### Screening of crystals that contain aluminium for a target value of band gap

For 9 crystals that contain aluminium, the task is to find one whose band gap equals 3.519 eV within 0.100 eV, by calculating the band gap of single candidates in Quantum ESPRESSO with PBE. The candidates and their previously known mean atomic masses are as follows.

\begin{tabular}{lr}
\hline
candidate & mean atomic mass (u) \\
\hline
AlGa4In3O12 (R3) & 42 \\
La3Al2FeO9 (P4/mmm) & 45 \\
Al2Ga3P5 (I-4m2) & 42 \\
GaAl3N4 (P-43m) & 26 \\
Al3Ga4As4N3 (R3m) & 50 \\
Al4GaBN6 (P3m1) & 23 \\
ZnAl4Pd (I422) & 47 \\
Al2In2SbAs2P (Pm) & 73 \\
Al4SnC2 (R3m) & 36 \\
\hline
\end{tabular}

In earlier results for crystals that contain aluminium, the mean atomic mass and the band gap mostly move in opposite directions: a higher mean atomic mass goes with a smaller band gap. This trend is used in selecting the next candidate. The search begins with La3Al2FeO9, giving 0.000 eV. To bring the value up, the next pick had a lower mean atomic mass. It was Al4GaBN6, whose mean atomic mass was 23 u, and the result was 3.455 eV. This is within the tolerance of the target, so this crystal is the one sought, and the search was ended after two runs.